Which share of Ga replaced by Al gives Ga2PbO4 (Ama2) a volume per atom of 13.66 Å³? A deviation of up to 0.04 Å³ is accepted. The volume per atom is calculated with LDA in SIESTA 5.4.2. Runs are possible only at 0, 25, 50, 75 and 100 %.

At 50 %, the result is 14.05 Å³. The value is too high. One run cannot tell the direction. We try 75 % next and get 13.84 Å³. A straight line through the last two results points to 96 %. The nearest setting we can use is 100 %. It gives 13.64 Å³. The target is 13.66 Å³, and this result lies within the tolerance. We stop here.

The following table gathers the runs above in the order made.

| share replaced (%) | volume per atom (Å³) |
|---|---|
| 50 | 14.05 |
| 75 | 13.84 |
| 100 | 13.64 |